Using PBEsol in GPAW, we calculate the ionisation energy of 10 films that contain caesium one by one until one reaches 8.000 eV within 0.100 eV.

Previous calculations supply the band gap for each candidate, listed here.

| candidate | crystal structure | film | band gap (eV) |
|---|---|---|---|
| CsReN2F2(001) | C2/c | 12.2 Å | 1.60 |
| CsRbSnF6(11-20) | P3m1 | 12.4 Å | 5.08 |
| Cs2BrCl(11-20) | R-3m | 7.5 Å | 3.77 |
| CsAgCl2(001) | Cmcm | 11.1 Å | 2.69 |
| CsLuS2(11-20) | P6_3/mmc | 7.9 Å | 2.47 |
| Cs5Br4Cl(100) | I4/m | 22.6 Å | 4.08 |
| CsKSe(110) | half-Heusler | 11.3 Å | 1.71 |
| Cs2HfCl6(111) | Fm-3m | 11.9 Å | 4.18 |
| CsRbCl2(10-10) | P-3m1 | 8.0 Å | 4.56 |
| Cs2SnF6(11-20) | P-3m1 | 12.6 Å | 5.20 |

Earlier work on films that contain caesium shows the ionisation energy mostly rising together with the band gap, so candidates with a larger band gap are expected to have a higher ionisation energy.

Our first calculation, on CsLuS2(11-20), returns 4.205 eV.

Since the value lies below the target, we choose a larger band gap and calculate CsRbSnF6(11-20) (5.08 eV), which gives 8.019 eV.

The search therefore ends with this crystal after two runs.